The question is at which pressure the minimum direct gap of SiGeO4 (P-6m2) reaches 5.23 eV, within 0.03 eV. We answer it with r2SCAN calculations in VASP. For this question, only the settings 0, 2, 4 and 8 GPa are open to us in the runs.

We start at 0 GPa and obtain 4.95 eV.

The first run used a setting at one end of the available range, and its result came out too low. Only settings on one side are left to try, so the next run uses 4 GPa. It gives 5.23 eV. This lies within the tolerance around the target of 5.23 eV, so the search ends after two runs.